Calculations with PBEsol in VASP were used to find the biaxial strain in the (0001) plane at which the in-plane stress of InGaZnO4 (R3m) is 4.9 GPa, within 0.5 GPa. The setting can only take the values -2, -1, +1 and +2 %.

At −2 % the result is −6.0 GPa. The value so far is too low. Since more stretching needs more tensile stress, the next setting to try is −1 %, which gives −2.9 GPa. The change was in the right direction but too small. A run at +2 % gives 4.8 GPa. That is close enough to 4.9 GPa to be within the tolerance, so no further runs are needed.

Below is the complete record of runs, in chronological order.

```
strain (%)  in-plane stress (GPa)
−2                           −6.0
−1                           −2.9
2                             4.8
```